For KCr2TlF6 (Fm-3m), we seek the biaxial strain in the (001) plane at which the volume per atom equals 14.60 Å³ within 0.03 Å³, using PBEsol calculations in VASP. For reference, the available settings are 0, +1, +2 and +3 %, and no others.

A first run is made at 0 %. The result is 14.25 Å³. So far the result is too low, and stretching a crystal usually gives it more volume. The search therefore continues with +2 %, and the value becomes 14.60 Å³. With this, the target of 14.60 Å³ is reached within the tolerance, and no further runs are needed.